I used PET-MAD-S 1.6 in UPET to find which of 8 crystals of four elements reaches a transverse speed of sound of 2.04 km/s. The tolerance was 0.07 km/s, and each run covered one candidate.

Each candidate's volume per atom is known from earlier calculations, as follows:

\begin{tabular}{lrr}
\hline
candidate & structure & volume per atom (Å³) \\
\hline
Ga6Sb3As2P & Cm & 25.3 \\
ZrHfGe2O8 & I-4 & 10.4 \\
Hf2WMoSi4 & Pmm2 & 16.3 \\
TaWMo2N4 & Pmm2 & 10.3 \\
KAgGeS3 & P2\_1 & 25.5 \\
Zn4CdTe2S3 & R3m & 24.2 \\
Cs2CdAu4S4 & Ibam & 28.0 \\
CdSn2PbS4 & P4/mmm & 24.2 \\
\hline
\end{tabular}

Earlier results tell us something about crystals of four elements. When the volume per atom is larger, the transverse speed of sound is mostly lower. I relied on that. The search began with Ga6Sb3As2P. That gives 2.60 km/s. Too high, so I picked Cs2CdAu4S4, whose volume per atom is larger at 28.0 Å³. Its result is 1.14 km/s. The linear estimate from the last two results points to a volume per atom near 26.3 Å³. The closest remaining candidate is KAgGeS3, with 25.5 Å³. Its result is 1.45 km/s. The short answer is that the search found nothing. In total it took three runs. Based on what we computed and on the search rule, the volume per atom we need lies between 25.3 Å³ and 25.5 Å³. I went through the candidates we had not tried yet. None of them has a volume per atom in that range. The best we got was 2.60 km/s, for Ga6Sb3As2P.